The question in this part is which of 14 crystals of space group R-3 has a volume per atom of 11.4 Å³, within 0.5 Å³, where the volume per atom is calculated for one candidate at a time with PBE in Quantum ESPRESSO.

The following table gives the mean atomic mass of each candidate, which was known before the search.

| candidate | mean atomic mass (u) |
|---|---|
| MgGeO3 | 28.99 |
| Li8NbO6 | 16.29 |
| La2MgCrO6 | 45.01 |
| Ge | 72.63 |
| Ir3RuO8 | 67.14 |
| WTeO6 | 50.93 |
| Ba6Na2BiSbO12 | 63.30 |
| LuTiB2O6 | 34.05 |
| Ti2MnCdO6 | 35.91 |
| Ti8O13 | 28.14 |
| Ba2LaRuO6 | 61.06 |
| Y6MoO12 | 43.23 |
| La2MgWO6 | 58.20 |
| GaInSe3 | 84.29 |

Previous results for crystals of space group R-3 reveal a tendency for a higher mean atomic mass to accompany a larger volume per atom, and the candidates were chosen with this in mind.

The search begins with MgGeO3, for which the calculation gives 10.1 Å³.

As this is too low, a crystal with a higher mean atomic mass was needed, so LuTiB2O6 (mean atomic mass of 34.05 u) came next and gave 10.3 Å³.

A straight line through the last two results puts the target at a mean atomic mass of about 61.88 u. Of the remaining candidates, Ba2LaRuO6 comes closest with 61.06 u, and it gives 16.0 Å³.

From a linear estimate based on the last two results, the target lies at a mean atomic mass of about 39.26 u. I therefore chose Ti2MnCdO6, the nearest remaining candidate with 35.91 u, which gives 11.6 Å³.

This meets the target of 11.4 Å³ within the tolerance, so the search ends with this crystal after four runs.